# ZnO (wurtzite): Debye temperature as controlled by share of Zn replaced by Cd

Using PBEsol in the unnamed code, the share of Zn replaced by Cd was adjusted from run to run to bring the Debye temperature of ZnO (wurtzite) to 238.38 K, within 9.00 K. The available settings are limited to 0, 33.3, 50, 83.3 and 100 %.

A first calculation at 50 % returns 284.91 K. The value is above the target. With only one point the direction is unclear, so 0 % is tried next, giving 391.25 K.

On a straight-line estimate the target falls at about 72 %, so the next run is at the nearest setting, 83.3 %. It gives 232.24 K. The result at 83.3 %, 232.24 K, is within tolerance. In total, three runs were needed.

Each run mentioned above appears in the table that follows, listed in the order in which it was carried out.

```
share replaced (%)  elastic Debye temperature (K)
50                                         284.91
0                                          391.25
83.3                                       232.24
```